Using Elk 10.4.9 and PBE, we sought the biaxial strain in the (001) plane at which the minimum direct gap of MgS (rock salt) comes to 3.91 eV, with a tolerance of 0.02 eV. Prior to these runs, each structure was relaxed with PBEsol. The possible settings are -1, 0, +1 and +2 %, and no others.

The run at 0 % comes first and gives 3.84 eV. The value is too low. With only one point, the direction is unclear, so we try +2 %, which gives 3.56 eV. Since the last step led away from the target, a run at -1 % on the opposite side follows, yielding 3.91 eV. The target, 3.91 eV, is met within tolerance, and the search ends.

The table lists every run above in order.

| strain (%) | minimum direct gap (eV) |
|---|---|
| 0 | 3.84 |
| 2 | 3.56 |
| -1 | 3.91 |